## Step by step: matching a target electron affinity among films that contain aluminium

Our goal is a crystal with an electron affinity of 3.45 eV, within 0.05 eV, chosen from 12 films that contain aluminium. The calculations use HSE06@PBE in GPAW 26.7.0, and we run them for one candidate at a time. The atomic positions and cell shapes come from an earlier relaxation with r2SCAN. Before we begin, it helps to look at the band gap of each candidate. The values come from earlier calculations and are shown below.

\begin{tabular}{lrrr}
\hline
candidate & crystal structure & film & band gap (eV) \\
\hline
AlGa3P2N2(010) & Cm & 8.8 Å & 2.30 \\
AlGa2P3(100) & C2 & 17.3 Å & 1.84 \\
GaAlSb2(010) & Pmc2\_1 & 22.5 Å & 1.09 \\
Al4GaAs5(010) & Cm & 6.0 Å & 1.04 \\
AlInSbP(11-20) & R3m & 10.8 Å & 1.39 \\
AlSb(110) & – & 9 Å, Sb at the surface & 1.38 \\
Al2PN(010) & Cm & 10.4 Å & 3.32 \\
AlP(10-10) & wurtzite & 16.7 Å & 2.57 \\
Al2GaAs3(11-20) & P3m1 & 4.0 Å & 2.55 \\
AlGa3As2P2(010) & Cm & 7.9 Å & 1.84 \\
AlInTl2Se4(100) & I-42m & 8.0 Å & 1.65 \\
Al2GaSbAs2(100) & I-4m2 & 8.4 Å & 1.44 \\
\hline
\end{tabular}

Among films that contain aluminium, a larger band gap mostly goes together with a smaller electron affinity, as earlier results show. This gives us a useful hint for choosing the next candidate.

To begin, we calculate Al2PN(010) and obtain an electron affinity of 2.83 eV.

Too low. So the next pick has a smaller band gap. AlGa3P2N2(010), with 2.30 eV, gives 3.65 eV.

A straight line through the last two results puts the target at a band gap of about 2.55 eV. Of the candidates left, Al2GaAs3(11-20) comes nearest, with 2.55 eV, and it gives 3.38 eV.

Here the search stops without a result. If we follow the rule that guided it and look at the values gathered so far, the band gap we are after should be between 2.30 eV and 2.55 eV. No untried candidate sits inside those bounds. Of all the crystals we computed in three runs, Al2GaAs3(11-20) came closest, with a value of 3.38 eV.